# The minimum direct gap of SrO (rock salt) and the pressure needed to hit the target

The question was what pressure brings the minimum direct gap of SrO (rock salt) to 5.291 eV, give or take 0.010 eV. I searched for the answer with B3LYP in PySCF. All structures had been relaxed with r2SCAN first, and I used them as they were. The settings available to me are 0, 5, 10 and 20 GPa, and nothing in between.

My first run, at 5 GPa, gave 5.368 eV. The value was above the target. Since a single run doesn't show the direction, I made a second one at 10 GPa, which gave 5.296 eV. This meets the target of 5.291 eV within the tolerance, and I ended the search after two runs.